We want to know at what share of Sb replaced by As the transverse speed of sound of AlGa2InSb4 (Cm) comes to 2.230 km/s, give or take 0.020 km/s. To find out, we run SevenNet-l3i5 in SevenNet 0.13.0. Calculations are limited to this set: 0, 25, 50 and 75 %.

At 0 %, our first calculation gives 1.796 km/s. The first run used the setting at one end of the range, and its result was too low. That leaves only the settings on one side, so the next run uses 50 %, which gives 2.074 km/s.

Fitting a straight line to the last two points gives about 78 %. The closest setting we can use is 75 %, with a result of 2.234 km/s. That falls within the tolerance, so the search is finished.